The task is to find, among 12 crystals that contain molybdenum, a crystal whose maximum zone-centre phonon frequency without LO shift is 373 cm⁻¹ within 10 cm⁻¹. Each candidate is calculated in turn with MACE-MPA-0, using MACE 0.3.16. The table below gives the volume per atom of each candidate, taken from earlier calculations.

```
candidate,structure,volume per atom (Å³)
W2MoN3,Amm2,9.85
Ta3Co7Mo3,R3m,13.06
ZrMoSi4,P2,14.98
CoIrMo2,P3m1,14.05
CoMoSi4,Cmme,12.70
V2RuMo,Heusler,14.07
W3MoSi8,P2/m,13.52
CrMoBiSb3,Pm,24.15
TaCo3Ir3Mo,Pm,13.47
NbMo3,R-3m,16.28
TaVMoC3,P3m1,10.30
Al7Ir3WMo,P312,14.68
```

For crystals that contain molybdenum, earlier results indicate that the maximum zone-centre phonon frequency without LO shift is mostly lower where the volume per atom is larger. We let this steer the search.

For the first candidate, Al7Ir3WMo, we obtain a maximum zone-centre phonon frequency without LO shift of 283 cm⁻¹.

That is too low, so we turn to a crystal with a smaller volume per atom: Ta3Co7Mo3, whose volume per atom is 13.06 Å³. It gives 291 cm⁻¹.

To bring the value up, we move to W2MoN3, whose volume per atom of 9.85 Å³ is smaller. Its result is 584 cm⁻¹.

From a linear estimate, a volume per atom of about 12.16 Å³ should hit the target. Of the remaining crystals, CoMoSi4 is closest at 12.70 Å³, and its result is 379 cm⁻¹.

That matches the target of 373 cm⁻¹, so this crystal is the one sought.